**Estimated Vickers hardness of GaIn3P4 (Pm) as a function of share of In replaced by Al**

The aim was to find the share of In replaced by Al at which the estimated Vickers hardness of GaIn3P4 (Pm) reached 7.04 GPa, within 0.10 GPa. This was answered with r2SCAN calculations in the unnamed plane-wave code. The set of settings was fixed in advance at 0, 33.3, 66.7 and 100 %, so runs could be made at these values only.

The run at 33.3 % came first and gave 6.37 GPa. The value was too low. With only one run, the direction was unknown, so a second run followed at 66.7 %, giving 7.00 GPa. This was close enough to 7.04 GPa, and the search was closed after two runs.